Finding the share of Cl replaced by I that gives Cs4GeSnCl12 (R-3m) a chosen volume per atom

The volume per atom of Cs4GeSnCl12 (R-3m) is to be brought to 44.28 Å³, within 0.30 Å³, by a suitable choice of share of Cl replaced by I. The calculations use r2SCAN in the unnamed code. Calculations can be run only at the settings 0, 8.3, 58.3, 91.7 and 100 %, so the answer has to be taken from among these values.

The result of the first run, at 8.3 %, is 32.86 Å³. This lies below the target. To see which way the value moves, a second run is made at 0 %, which gives 31.36 Å³. Following a straight line through the last two runs, the target lies near 71.5 %. The next run uses 58.3 %, the nearest setting, and gives 40.49 Å³. A straight line through the last two runs reaches the target at about 82.5 %. The nearest available setting is 91.7 %, which gives 44.40 Å³. The result lies within the tolerance, and the search stops here.